# Searching for a wanted effective hole mass across crystals of space group I4_1md

We have 13 crystals of space group I4_1md, and we want to find one with an effective hole mass of 0.5 mₑ, within 0.1 mₑ. The effective hole mass is calculated with r2SCAN in VASP, one candidate at a time.

Earlier calculations give us the band gap of every candidate. These values are collected in the following table.

\begin{tabular}{lr}
\hline
candidate & band gap (eV) \\
\hline
TaN & 0.7 \\
Al2TeS2 & 3.1 \\
ZrSnO4 & 3.0 \\
In2TeS2 & 2.0 \\
LuCuSeS & 1.3 \\
SnSiO4 & 3.3 \\
NaLuSeS & 2.3 \\
NaBiSO & 0.6 \\
HfSiO4 & 4.0 \\
ScTaO4 & 3.7 \\
LuAgSeS & 1.2 \\
BaPdTe & 0.5 \\
BaSrS3 & 1.8 \\
\hline
\end{tabular}

Earlier results for crystals of space group I4_1md show that those with a larger band gap mostly have a larger effective hole mass as well. We can use this to guide our choice among the candidates.

The first candidate is Al2TeS2. Its effective hole mass comes out as 1.8 mₑ.

Since the value exceeds the target, the next candidate should have a smaller band gap. The calculation for LuAgSeS, whose band gap is 1.2 eV, gives 0.5 mₑ.

This falls within the tolerance, so the search is complete after two runs, and this crystal is our answer.